# Adjustment of the uniaxial stress of Ba2SrTi3O9 (Pmm2) by variation of strain along [100] under uniaxial stress

This section determines the strain along [100] under uniaxial stress required for Ba2SrTi3O9 (Pmm2) to reach a uniaxial stress of -2.11 GPa within 0.20 GPa. All runs were performed in SevenNet 0.13.0 at the SevenNet-l3i5+D3(BJ) level. The runs are restricted to the settings -1, -0.5, +0.5 and +1 %.

The search was started at -0.5 %, where a value of -1.06 GPa was obtained.

It is known that more stretching needs more tensile stress. Because the current value is too high, -1 % was chosen next, and it yielded -2.13 GPa.

With this result inside the tolerance, the search was concluded after two runs.

Interpolation between the runs indicates that exactly -2.11 GPa would be reached at about -0.991 %.